On the strain along [001] under uniaxial stress required for a given minimum direct gap of La2Zr2O7 (Fd-3m)

For La2Zr2O7 (Fd-3m), the strain along [001] under uniaxial stress is sought at which the minimum direct gap comes to 3.705 eV, within 0.008 eV. Each run is a calculation with PBEsol in VASP 6.6.1. The set of settings at which calculations were possible is limited to -2.4, -1.6, -0.8 and 0 %.

A first run is made at 0 %, giving 3.862 eV.

A value that is too high at an extreme setting leaves only one direction open. Accordingly, -1.6 % was examined next, and it gave 3.759 eV.

On a linear estimate from the last two points, the target should be reached at roughly -2.44 %. At -2.4 %, the nearest setting available, the calculation gives 3.700 eV.

Since this agrees with the target of 3.705 eV to within the tolerance, the search concludes after three runs.

A summary of all runs, in the sequence in which they were made, is provided below.

```
strain (%)	minimum direct gap (eV)
0	3.862
-1.6	3.759
-2.4	3.700
```